This section determines the biaxial strain in the (001) plane at which Ge8Te5Se3 (Cm) has a band gap of 0.29 eV, within 0.01 eV, using r2SCAN in GPAW 26.7.0. Calculations can only be run at -1.5, 0, +1.5 and +3 %.

With the first setting, 0 %, the value is 0.38 eV.

One run leaves the direction open, and the value is too high. The second run, at -1.5 %, gives 0.44 eV.

Since the last step moved away from the target, the search turns to +1.5 % on the other side, which gives 0.29 eV.

That is close enough to 0.29 eV, so the search stops after three runs.